The question is at which biaxial strain in the (010) plane the volume per atom of TaNbP2 (Imm2) reaches 15.347 Å³, within 0.030 Å³. I approached it with PBEsol calculations in GPAW 26.7.0. Calculations can only be run at the following settings: -3, -2, -1 and 0 %.

At 0 %, the calculation gives 15.524 Å³.

At this point the result is too high. It is known that stretching a crystal usually gives it more volume, so the search moves to -2 %. This gives 15.188 Å³.

Linearly, the target would be reached at about -1.1 %. The nearest setting available is -1 %, and it yields 15.346 Å³.

With the result inside the tolerance, the search stops at this point.